The aim is to find, among 12 crystals of space group R3m that contain oxygen, a crystal whose band gap is 3.329 eV within 0.100 eV. We calculate one candidate after another, using revTPSS in VASP. All structures used here had first been relaxed with r2SCAN. The mean atomic mass of each candidate is already known and is listed below.

```
candidate   mean atomic mass (u)
AgNO3                       34.0
Ca3AsPO8                    27.2
LiNO3                       13.8
KNO3                        20.2
BaScNbSnO6                  49.0
MgZn3O4                     35.6
HgNO3                       52.5
MgScGaO4                    29.0
ScZnInO4                    41.3
CdSnO3                      55.8
BaTiO3                      46.6
CaZn3O4                     37.5
```

Previous results for crystals of space group R3m that contain oxygen point to a simple trend, in which those with a higher mean atomic mass mostly have a smaller band gap. The choice of candidates follows this trend.

Starting with BaTiO3, we get 2.586 eV.

Since this falls short, the next candidate should have a lower mean atomic mass. We take ScZnInO4, with 41.3 u, and get 1.816 eV.

With ScZnInO4, the result went away from the target, contrary to the rule of thumb. Clearly the mean atomic mass is not the whole story, but we continue. To bring the result up, we choose Ca3AsPO8, whose mean atomic mass is lower at 27.2 u. The calculation gives 4.763 eV.

A linear estimate from the last two results places the target near a mean atomic mass of 34.1 u. The closest remaining candidate is AgNO3, at 34.0 u, which gives 1.685 eV.

Going by a linear estimate through the last two results, the target lies at a mean atomic mass near 30.4 u. Among the remaining crystals, MgScGaO4 is closest with 29.0 u, and it gives 3.314 eV.

With this result inside the tolerance, the search has found its crystal after five runs.